Calculations with PBEsol, run in the unnamed plane-wave code, are used to locate the biaxial strain in the (001) plane at which the maximum zone-centre phonon frequency without LO shift of Sr2ScTaO6 (C2/c) comes to 815 cm⁻¹, with a tolerance of 1 cm⁻¹. Calculations are available at 0, +0.5, +1 and +1.5 % and at no other settings.

The search opens with a run at 0 %, which gives 826 cm⁻¹. The first run was placed at one end of the range of settings, and its result came out too high. Only settings on one side are left to try, so the search moves to +1 %, which gives 816 cm⁻¹. This lies within the tolerance of the target, and the search ends after two runs.